Aim: find the strain along [0001] under uniaxial stress at which SrIn2SbP (P6_3mc) has a band gap of 0.64 eV, within 0.01 eV. Method: TASK, run in GPAW 26.7.0. Relaxation of the structures was done first, with PBE. Calculations are limited to 0, +0.5, +1 and +1.5 %.

Starting at +0.5 %, the value comes out at 0.58 eV. Too low. The direction is not yet known, so a second run is made at +1 %. It gives 0.61 eV.

The last two runs, joined by a straight line, point to about +1.50 %. The run is made at +1.5 %, the nearest setting, and gives 0.64 eV. That meets the target of 0.64 eV within the tolerance, so no further runs are needed.